### Looking through crystals that contain tellurium for a given band gap

We look among 11 crystals that contain tellurium for one with a band gap of 0.830 eV, within 0.070 eV. The band gap is calculated with PBE0 in VASP 6.6.1, one candidate after another. The crystal structures used here had been relaxed beforehand with r2SCAN. For every candidate we already know the mean atomic mass, as given in the following table.

```
candidate      structure  mean atomic mass (u)
Mg2BeCd2HgTe6         Pm                   104
MgSn2PbTe4          Imma                   122
Pb3Te2S           I4/mmm                   151
Hg4Te3Se           P-43m                   158
Cd2PbTe2Se            Cm                   128
AlGaAg2Te4           I-4                   103
Mg3Cd3Te4S2           Pm                    82
Cd2TeSe              R3m                   108
Cd3Hg3Te4S2           Pm                   126
CdHg2TeSeS          Imm2                   125
Bi4TeSeO4           Cmmm                   111
```

Earlier results for crystals that contain tellurium show that those with a higher mean atomic mass mostly have a smaller band gap. We use this to guide the choice among the candidates.

The first candidate is Mg2BeCd2HgTe6. Its band gap is 2.572 eV.

Too high. Following the rule of thumb, we move to a higher mean atomic mass and calculate Pb3Te2S (151 u), which gives 1.340 eV.

Since the value is too high, we choose Hg4Te3Se, which has a higher mean atomic mass of 158 u. The calculation yields 0.772 eV.

The result agrees with the target within the tolerance, so the search ends with this crystal.